## Screening crystals of space group C2 that contain oxygen for a target value of the Young's modulus

Using MACE-MPA-0+D3(BJ) in MACE, the Young's modulus is calculated for one candidate after another, in order to find which of 14 crystals of space group C2 that contain oxygen reaches 53.46 GPa within 6.00 GPa. The table below lists the formation energy of each candidate, as obtained in earlier calculations.

\begin{tabular}{lr}
\hline
candidate & formation energy (eV/atom) \\
\hline
Lu4SO5 & -3.538 \\
Cs2Ag2SiGeO6 & -1.688 \\
Y2ScCu2AgO6 & -2.442 \\
Al3AsP2O12 & -2.614 \\
LaScNb2O8 & -3.205 \\
LaYTa2O8 & -3.469 \\
Si3SnO8 & -2.616 \\
LaScSi2O7 & -3.413 \\
TiSi2SnO8 & -2.618 \\
K2BiSbO4 & -1.680 \\
Si2SnCO8 & -2.081 \\
Lu4S5O & -2.389 \\
P4S3O3 & -0.860 \\
LuYSi2O7 & -3.492 \\
\hline
\end{tabular}

The choice is guided by earlier results for crystals of space group C2 that contain oxygen: where the formation energy is higher, the Young's modulus mostly takes a smaller value.

The search begins with LaScNb2O8. Its Young's modulus is calculated to be 134.20 GPa. The value is too high. Taking Si2SnCO8 next, whose formation energy is -2.081 eV/atom and thus higher, gives 78.75 GPa. The last two results suggest, by a linear estimate, a formation energy of about -1.568 eV/atom. K2BiSbO4 is closest among those left, at -1.680 eV/atom. It yields 48.58 GPa. The search is thus complete: this crystal meets the requirement within the tolerance.